Among 10 films that contain bromine, the search looks for one whose ionisation energy comes to 5.501 eV, give or take 0.070 eV, calculating candidates one by one with HSEsol in VASP. The structures themselves were not optimized in this step but had already been relaxed with PBEsol.

Previous calculations supply the starting point here, namely the band gap of each candidate:

| candidate | crystal structure | film | band gap (eV) |
|---|---|---|---|
| KBrO3(11-20) | R3m | 5.9 Å | 6.1 |
| LiCuBr2(100) | Pmn2_1 | 4.0 Å | 4.1 |
| AgBr(110) | – | 14 Å, Ag at the surface | 1.9 |
| Na2Ag5Br7(110) | – | 14 Å, Na at the surface | 2.5 |
| Sc2BiSeBrO3(101) | – | 7 Å, Se at the surface | 3.5 |
| Sc2BiBrO4(101) | P4/mmm | 7.2 Å | 3.9 |
| Ge4Br(111) | – | 13 Å, H-capped, Br at the surface | 0.8 |
| Rb2Ag5Br7(110) | – | 14 Å, Rb at the surface | 1.8 |
| Sc2BiSBrO3(101) | – | 7 Å, S at the surface | 3.9 |
| LiCrPBr(11-20) | P3m1 | 5.3 Å | 1.2 |

The choice is guided by a trend seen in earlier results for films that contain bromine: those with a larger band gap mostly have a higher ionisation energy as well.

To start with, Sc2BiBrO4(101) is calculated and gives 6.122 eV. Since the value is above the target, the search moves to a crystal with a smaller band gap, namely Sc2BiSeBrO3(101) (3.5 eV), which gives 6.894 eV. Against expectation, Sc2BiSeBrO3(101) takes the value away from the target. The band gap alone cannot decide the matter, and the search goes on. Being too high, the result points towards a smaller band gap, so Rb2Ag5Br7(110) is tried next. Its band gap is 1.8 eV, and it yields 2.830 eV. Following a straight line through the last two points leads to a band gap of about 2.9 eV. The best match left is Na2Ag5Br7(110), with 2.5 eV, and the calculation returns 5.449 eV. That falls inside the tolerance, so this is the crystal the search set out to find.